We search 13 crystals of space group P3m1 that contain selenium for a band gap of 1.272 eV, within 0.050 eV. Each candidate needs its own calculation. These use r2SCAN in VASP 6.6.1. The atomic positions and cells had already been relaxed with PBEsol.

The table below lists the candidates with their known mean atomic mass.

| candidate | mean atomic mass (u) |
|---|---|
| ZnBeTeSe | 70.24 |
| Mg2Zn4Te3Se3 | 77.49 |
| NiTeSe | 88.42 |
| Cd6TeSeS4 | 84.11 |
| BaBeSe2 | 76.07 |
| Hg2TeSe | 151.94 |
| Cu3TeSe2 | 79.36 |
| MnCoTeSe | 80.11 |
| NiPb2TeSe2 | 126.44 |
| Hg2SeS | 128.05 |
| Mg8Hg4TeSe4S7 | 69.36 |
| Cd3TeSe2 | 103.80 |
| Mg2HgSeS2 | 65.38 |

We know something about crystals of space group P3m1 that contain selenium from earlier results. When their mean atomic mass rises, their band gap mostly falls. So a candidate with a higher mean atomic mass likely has a smaller band gap.

The first calculation is for Hg2SeS. It gives 0.000 eV.

This is too low. So we pick a crystal with a lower mean atomic mass: Mg2Zn4Te3Se3, with 77.49 u. It gives 1.231 eV.

The value agrees with 1.272 eV within the tolerance. So this crystal is the one we wanted.